At which share of Te replaced by Se does the volume per atom of Mg2Cd2HgTe5 (C2) reach 30.121 Å³, within 0.300 Å³? We answer this with calculations using PBEsol in the unnamed code. One practical point before we go on: calculations can be done only at 0, 40, 60, 80 and 100 %.

We start at 0 % and get 33.889 Å³. Here is what we know so far: the first run used the end of the range, and its value is too high. The remaining settings all lie on one side of it. Trying 60 % next, we get 29.923 Å³. That is close enough to the target of 30.121 Å³, so the search stops here after two runs.